### Biaxial strain in the (0001) plane as a control on the mean nearest-neighbour distance of CdPbSe2 (R-3m)

This section traces a search for the biaxial strain in the (0001) plane at which the mean nearest-neighbour distance of CdPbSe2 (R-3m) equals 2.969 Å, within 0.002 Å, based on r2SCAN calculations performed in the unnamed plane-wave code. Calculations are available only at the following settings: -1.5, 0, +1.5 and +3 %.

We begin at −1.5 %, where the calculation yields 2.922 Å. The current value is too low, and the physics offers a clear guide here: stretching a crystal usually moves its atoms apart. Following this, the search turns to 0 %, where the value is 2.937 Å.

The last two runs, joined by a straight line, point to roughly +3.2 %. At +3 %, the closest setting available, the value is 2.970 Å. With the result now inside the tolerance, the search ends. It required three runs in all.